# Al (fcc): setting the lattice parameter a with the pressure

At what pressure does the lattice parameter a of Al (fcc) come to 4.0144 Å, within 0.0070 Å? Calculations with PBEsol in Quantum ESPRESSO 7.5 answer this. The available settings are limited to 0, 3, 6 and 12 GPa.

The first calculation is done at 3 GPa. It comes out at 3.9681 Å.
Our current value is too low, and pressure usually shortens the lattice parameters. The search therefore moves to 0 GPa, which gives 4.0129 Å.
This is close enough to the target, and no further runs are needed.